The aim is to find the strain along [100] under uniaxial stress at which the volume per atom of Fe9Co5Ni2 (P4/mmm) reaches 11.492 Å³, to within 0.004 Å³. The volume per atom is calculated with PET-OMat-S in UPET 0.3.1. Calculations are available only at the following settings: -3.6, -2.4, -1.2 and 0 %.

The first setting tried is 0 %, and the value there is 11.513 Å³.

It is known that stretching a crystal usually gives it more volume. With the current value too high, the next run therefore uses -2.4 % and returns 11.464 Å³.

Drawing a straight line through the last two results gives about -1.0 % for the target. The run is made at -1.2 %, the nearest available setting, and yields 11.490 Å³.

That is close enough to 11.492 Å³, and no further runs are made. In total three runs were needed.